**A target band gap among crystals that contain tin**

Which of 13 crystals that contain tin reaches a band gap of 2.63 eV, within 0.10 eV, is settled by calculation. With LDA in GPAW 26.7.0, the candidates are treated one at a time. All crystal structures were first relaxed with a different method, namely PBE, and then used in these calculations.

What we know in advance is the mean atomic mass of each candidate, shown in the table below.

<table>
<tr><th>candidate</th><th>structure</th><th>mean atomic mass (u)</th></tr>
<tr><td>SrTiSnPbO6</td><td>P4/nmm</td><td>56</td></tr>
<tr><td>K2Si2Sn2O7</td><td>P-3m1</td><td>37</td></tr>
<tr><td>HfSn3S4O4</td><td>Cmmm</td><td>61</td></tr>
<tr><td>LiCuSn2</td><td>P-3m1</td><td>77</td></tr>
<tr><td>SnO2</td><td>P4_2/nmc</td><td>50</td></tr>
<tr><td>Si2Sn</td><td>Imma</td><td>58</td></tr>
<tr><td>ZnCdSn2O6</td><td>R3</td><td>51</td></tr>
<tr><td>GeSnSb2Te5</td><td>Cm</td><td>119</td></tr>
<tr><td>SiSn3</td><td>R3m</td><td>96</td></tr>
<tr><td>HfZn2SnO6</td><td>R3</td><td>52</td></tr>
<tr><td>Si2GeSn3N8</td><td>Pm</td><td>43</td></tr>
<tr><td>SnSe2</td><td>I-42d</td><td>92</td></tr>
<tr><td>Ge4SnPb3</td><td>P3m1</td><td>129</td></tr>
</table>

For crystals that contain tin, previous results indicate that the mean atomic mass and the band gap tend to move in opposite directions, those with a higher mean atomic mass mostly having a smaller band gap. We use this to pick candidates. The first candidate is HfSn3S4O4, whose band gap comes out as 0.00 eV. To bring the value up, we move to a lower mean atomic mass and take K2Si2Sn2O7, at 37 u. The calculation gives 2.69 eV. This crystal satisfies the search, which ends here after two runs.